This section determines, by r2SCAN+D3(BJ) calculations in the unnamed plane-wave code, the share of Te replaced by Se that brings the mean nearest-neighbour distance of Te (P3_121) to 2.833 Å with a tolerance of 0.020 Å. The available runs are restricted to 0, 16.7, 50, 83.3 and 100 %.

At 50 %, the starting point, the result is 2.606 Å. The value is too low. With only one point there is no indication of direction, so a second run follows at 16.7 %, giving 2.733 Å. Continuing in the same direction, since the last step did not go far enough, a run at 0 % gives 2.843 Å. This falls within tolerance, so the search is complete after three runs.